Tuning the minimum direct gap of Mg2ZnO3 (P-3m1) through the biaxial strain in the (11-20) plane

For Mg2ZnO3 (P-3m1), the biaxial strain in the (11-20) plane is varied until the minimum direct gap reaches 3.177 eV within 0.010 eV. Each run is an optB88-vdW calculation in SIESTA. Results are available for -1, -0.5, 0, +0.5 and +1 %, and nowhere in between.

At 0 %, the starting run gives 3.134 eV.

At this point the value is too low. To find out which way to go, a run at +0.5 % is added, and it gives 3.059 eV.

The last two runs, joined by a straight line, point to about −0.29 %. The nearest setting available is −0.5 %, and it gives 3.180 eV.

With the target of 3.177 eV met within the tolerance, the search ends.